I searched for the biaxial strain in the (0001) plane at which the strain normal to the plane of W4SeS7 (R3m) is -0.7 %, give or take 0.1 %, using LDA in VASP. Only -1, -0.5, +0.5 and +1 % are available as settings for these runs.

The first run, at -1 %, gave 0.7 %.

With the current value too high, and given that a crystal that is stretched in a plane usually gets thinner across it, the sensible next step was +0.5 %. It produced -0.3 %.

A straight line through the last two runs reaches the target at about +1.10 %. The nearest setting available is +1 %, which gave -0.7 %.

This lands close enough to the target of -0.7 %, and the search ended after three runs.